# Setting the pressure to reach a target volume per atom in BaFe2As2 (I4/mmm)

At which pressure does the volume per atom of BaFe2As2 (I4/mmm) come to 18.43 Å³, within 0.20 Å³? We answered this with PET-MAD-S 1.6 calculations in UPET. Only 0, 5, 10 and 20 GPa are available as settings for the runs.

At 0 GPa, the result is 19.48 Å³. The current result is too high. Because pressure lowers the volume per atom, the search moved to 10 GPa, which gave 17.57 Å³. The linear estimate is 5.5 GPa. The nearest setting we can use is 5 GPa. It gives 18.41 Å³. The search stops here, since the result matches 18.43 Å³ within the tolerance.